For WMoS4 (single layer), we look for the biaxial strain in its plane that gives a minimum direct gap of 1.674 eV within 0.020 eV, using PBEsol calculations in VASP. We restrict the calculations to the settings -1.5, 0, +1.5 and +3 %, since the setup admits no others.

The first run, at 0 %, gives 1.819 eV. We are above the target and do not yet know the direction, so we probe −1.5 %. The result is 1.854 eV.

The value moves away from the target, so we reverse direction and run at +1.5 %. We obtain 1.668 eV. That meets the tolerance, so no further run is needed.